# Finding a crystal with a target volume per atom among crystals of space group C2/m that contain nickel

Out of 12 crystals of space group C2/m that contain nickel, which one has a volume per atom of 11.1 Å³, to within 0.5 Å³? I calculated the candidates one by one with r2SCAN in the unnamed plane-wave code. The mean atomic mass is already known for every candidate, as listed below.

| candidate | mean atomic mass (u) |
|---|---|
| In2NiAg | 99.1 |
| NiAu3 | 162.4 |
| CoNi2B3 | 34.8 |
| Ni2BC | 35.1 |
| In2NiAu | 121.3 |
| Ni2Pt2W | 138.3 |
| Ti2NiS4 | 40.4 |
| NiCuPd2Sn4 | 101.2 |
| Fe3Ni2 | 57.0 |
| Na4AlGaNi2F14 | 26.0 |
| In2Ni3Bi2 | 117.7 |
| Ni2Cu5 | 62.2 |

Among crystals of space group C2/m that contain nickel, the earlier results show a trend: a higher mean atomic mass mostly comes with a larger volume per atom. This tells us where to look.

I started with In2NiAu, whose volume per atom comes out as 19.7 Å³. The value is above the target. A crystal with a lower mean atomic mass is needed, so I took CoNi2B3 (mean atomic mass of 34.8 u), and it gives 7.8 Å³. Drawing a straight line through the last two points, the target corresponds to a mean atomic mass near 58.8 u. The nearest remaining crystal is Fe3Ni2 (57.0 u), which gives 11.3 Å³. With this result the crystal counts as a match for 11.1 Å³, and no further candidates need to be checked.